**Finding the strain along [0001] under uniaxial stress that gives Al8Sb3As3P2 (P3m1) a chosen band gap**

Our task is to find the strain along [0001] under uniaxial stress at which Al8Sb3As3P2 (P3m1) has a band gap of 0.874 eV, within 0.009 eV. Calculations with HSE06@PBE, run in GPAW, will answer it. The crystal structures used here had been relaxed beforehand with r2SCAN. We can carry out runs at -2.4, -1.2, 0, +1.2 and +2.4 % and at no other settings.

At 0 %, the starting point, the result is 0.835 eV. We are below the target, and one run cannot show the way. A second run, at -1.2 %, gives 0.787 eV. A linear estimate from the last two runs puts the target near +1.0 %. The nearest setting we can use is +1.2 %, and it gives 0.878 eV. We have our answer: +1.2 %, giving 0.878 eV. It took three runs to get there.